## Search for a specified transverse speed of sound in crystals that contain niobium

The aim is to find, among 11 crystals that contain niobium, one whose transverse speed of sound equals 4.45 km/s within 0.06 km/s. Candidates are calculated one at a time with PET-OMat-S, using UPET.

The volume per atom of each candidate is known from earlier calculations and is listed below.

| candidate | structure | volume per atom (Å³) |
|---|---|---|
| Nb6SiPb | Pm-3 | 18.191 |
| ZrNb3N4 | R-3m | 11.301 |
| NbCo6Mo | P-6m2 | 11.756 |
| TaNbP2 | Cm | 16.062 |
| Nb2Cr2C3 | I4/mmm | 11.184 |
| Nb2Co2CuAg | Pmna | 14.453 |
| ZrTi3Nb2N6 | P3m1 | 10.510 |
| TaNbP2 | Pmm2 | 16.062 |
| NbGaPt | half-Heusler | 18.712 |
| HfNbSi | Ima2 | 17.485 |
| TiNbC | P3m1 | 13.758 |

For crystals that contain niobium, earlier results indicate that the transverse speed of sound is mostly lower where the volume per atom is larger. This trend guides the search.

For Nb2Co2CuAg, the first candidate, the transverse speed of sound comes out as 2.65 km/s. To raise the result, we select Nb2Cr2C3, with a smaller volume per atom of 11.184 Å³. Its value is 4.02 km/s. Since the result falls short of the target, the next candidate has a smaller volume per atom. This is ZrTi3Nb2N6 (10.510 Å³), which gives 4.41 km/s. This crystal meets the target, and no further candidates are examined.